The strain along [11-20] under uniaxial stress is sought at which Ga2TeSe (P-6m2) has a density of 5.24 g/cm³ within 0.01 g/cm³. Each run is a PBE+D3(BJ) calculation in GPAW 26.7.0. The accessible settings are limited to -2, -1, 0, +1 and +2 %.

The first run, at 0 %, gives 5.27 g/cm³.
Because stretching a crystal usually lowers its density, a value that is too high calls for a move to +1 %. That setting gives 5.24 g/cm³.
The target 5.24 g/cm³ is met within the tolerance, which ends the search after two runs.